A target ionisation energy among films with (001) faces

The aim is to find, among 11 films with (001) faces, one with an ionisation energy of 3.594 eV to within 0.100 eV. Each candidate was calculated in turn with PBE0@PBE in GPAW. Before the calculations, the structures were relaxed using r2SCAN. Previous calculations provide the band gap for every candidate, listed below.

| candidate | crystal structure | film | band gap (eV) |
|---|---|---|---|
| SiGeO4(001) | P-42_1m | 16.8 Å | 3.7 |
| ZnSi2SnO6(001) | C2/c | 7.7 Å | 5.0 |
| MgO(001) | rock salt | 8.4 Å | 5.9 |
| SiO2(001) | C2/c | 10.3 Å | 4.7 |
| Li4HN(001) | I4_1/a | 7.4 Å | 2.5 |
| NaIO4(001) | I4_1/a | 8.8 Å | 5.2 |
| BaSe(001) | rock salt | 13.3 Å | 3.5 |
| AlGaInN3(001) | P2_1 | 9.8 Å | 3.5 |
| AgCl(001) | rock salt | 16.6 Å | 3.2 |
| KSbS2(001) | C2/c | 8.8 Å | 2.8 |
| CsClO4(001) | F-43m | 12.1 Å | 8.1 |

Going by earlier results for films with (001) faces, candidates with a larger band gap should mostly have a higher ionisation energy, so the choice is made on that basis. First up is SiGeO4(001): its ionisation energy comes out at 8.079 eV. Too high. A smaller band gap should help, so KSbS2(001) (2.8 eV) comes next, giving 5.442 eV. Above the target, hence a smaller band gap: Li4HN(001), with 2.5 eV, gives 3.577 eV. This is the crystal sought, so the search ends here.